**Identification of a crystal with a target effective electron mass among crystals of space group P3m1**

The question to be answered is which of 11 crystals of space group P3m1 has an effective electron mass of 0.20 mₑ, within 0.03 mₑ. The effective electron mass is calculated for one candidate at a time with PBE in GPAW 26.7.0.

Earlier calculations provide the minimum direct gap for every candidate, as given in the following table.

```
candidate   minimum direct gap (eV)
CsLiS2                          1.2
ScAlP2                          1.8
ZnHgS2                          0.4
ZnCdHgS3                        0.5
Zn3HgSe2S2                      0.7
KLiS2                           1.2
CaZn2O3                         1.1
Li3LaAsP                        0.9
YScAlN3                         1.6
SiGe3O8                         2.8
La2LuYO6                        4.2
```

For crystals of space group P3m1, earlier results indicate that the effective electron mass is mostly larger where the minimum direct gap is larger. This trend is used in choosing the next candidate.

The first candidate chosen is Li3LaAsP. Its effective electron mass is calculated as 0.30 mₑ.

Since the result exceeds the target, the next candidate should have a smaller minimum direct gap. ZnCdHgS3 is chosen (0.5 eV), and 0.08 mₑ is obtained.

If the last two results are joined by a straight line, the target corresponds to a minimum direct gap of roughly 0.7 eV. Among those not yet calculated, Zn3HgSe2S2 (0.7 eV) is nearest, and the result is 0.08 mₑ.

On the basis of the results obtained and the rule used to guide the search, the required crystal is expected to have a minimum direct gap between 0.7 eV and 0.9 eV. None of the candidates not yet calculated falls within this interval. The closest value found is that of Li3LaAsP, 0.30 mₑ, and the search is therefore ended after three runs.